Calculations with PBEsol in VASP 6.6.1 were used to find the biaxial strain in the (001) plane that brings the maximum zone-centre phonon frequency without LO shift of GaTlAsP (Pmm2) to 305.96 cm⁻¹ within 1.00 cm⁻¹. Within this data set, the setting takes the values -1.5, -0.75, 0, +0.75 and +1.5 % only.

The search starts at −1.5 %, with a result of 320.92 cm⁻¹. A value that is too high at the very end of the range leaves only the settings on one side to be tried, and the search accordingly moved to 0 %, where the result was 311.19 cm⁻¹. Drawing a straight line through the last two points places the target at about +0.81 %. The run at +0.75 %, the nearest available setting, gives 306.16 cm⁻¹. The deviation from the target of 305.96 cm⁻¹ is within the tolerance, and the search ends after three runs.

The complete set of runs, in the order performed, is given in the following table.

<table>
<tr><th>strain (%)</th><th>max. phonon at Γ, no LO shift (cm⁻¹)</th></tr>
<tr><td>−1.5</td><td>320.92</td></tr>
<tr><td>0</td><td>311.19</td></tr>
<tr><td>0.75</td><td>306.16</td></tr>
</table>